# Finding a target ionisation energy among films that contain aluminium

We search 14 films that contain aluminium for one whose ionisation energy equals 3.38 eV within 0.10 eV. Each candidate requires a calculation with r2SCAN, carried out in VASP. The geometries entering these calculations come from an earlier relaxation with PBEsol. The table below lists the band gap of every candidate, taken from earlier calculations.

| candidate | crystal structure | film | band gap (eV) |
|---|---|---|---|
| Al2S3(0001) | R-3c | 10.9 Å | 1.76 |
| KTi2AlO6(110) | Amm2 | 6.4 Å | 0.72 |
| Al3AsP2(11-20) | P3m1 | 7.8 Å | 1.57 |
| NaAlSi(100) | P4/nmm | 12.3 Å | 0.17 |
| Al2GaInN4(010) | – | 12 Å, Ga at the surface | 1.72 |
| AlH3(010) | Pnnm | 3.7 Å | 3.83 |
| Sc2Al5Ga3N10(11-20) | – | 8 Å, Sc at the surface | 2.73 |
| Al3SbAsP(010) | Cm | 6.1 Å | 0.40 |
| YAlO3(11-20) | – | 8 Å, O at the surface | 4.64 |
| Al4AsP3(11-20) | R3m | 9.8 Å | 1.19 |
| Al2AsP(11-20) | R3m | 17.7 Å | 1.30 |
| Al2B2PN3(010) | Cm | 4.0 Å | 0.96 |
| AlGa4P5(100) | I-4m2 | 5.8 Å | 0.61 |
| AlPS4(100) | I-4 | 8.3 Å | 2.33 |

Among films that contain aluminium, a larger band gap has mostly been found together with a higher ionisation energy in earlier results. The search makes use of this.

The search opens with AlGa4P5(100). Its ionisation energy is 5.67 eV.

The result exceeds the target. The next candidate therefore has a smaller band gap: NaAlSi(100) (0.17 eV), which gives 3.44 eV.

This crystal is therefore the one that was sought, and the search ends here.